Using HSE06@PBE in GPAW 26.7.0, we calculate the band gap of 15 crystals of space group Cm that contain arsenic one by one until one reaches 1.607 eV within 0.040 eV. The structures come from a prior relaxation with PBEsol. The known mean atomic mass of all candidates appears in the table below.

| candidate | mean atomic mass (u) |
|---|---|
| AlGa2In2As3P2 | 68 |
| Al6SbAs3P2 | 48 |
| Al3Ga2As2P3 | 46 |
| Al7GaSb4As4 | 65 |
| Al3In3As4P2 | 66 |
| Al2In6SbAsP6 | 70 |
| Ga7As3P4 | 60 |
| Al3InAs3P | 56 |
| AlGa4InAs2P4 | 58 |
| Al2Ga2AsP3 | 45 |
| AsP2N5 | 26 |
| Al3Ga2AsP4 | 42 |
| Al4SbAs3 | 57 |
| Al5In2Sb6As | 84 |
| Al5GaAs4P2 | 47 |

Among crystals of space group Cm that contain arsenic, a higher mean atomic mass mostly goes with a smaller band gap, according to earlier results. The search uses this to pick the next candidate.

The first candidate is Al2In6SbAsP6, and its band gap comes out as 1.248 eV. The value falls short, so we move to Ga7As3P4, with a lower mean atomic mass of 60 u. It returns 2.085 eV. A linear estimate from the last two results suggests a mean atomic mass of about 66 u. Among those left, Al3In3As4P2 is nearest, at 66 u. Its result is 1.645 eV. This crystal is the one the search looks for, so it ends here.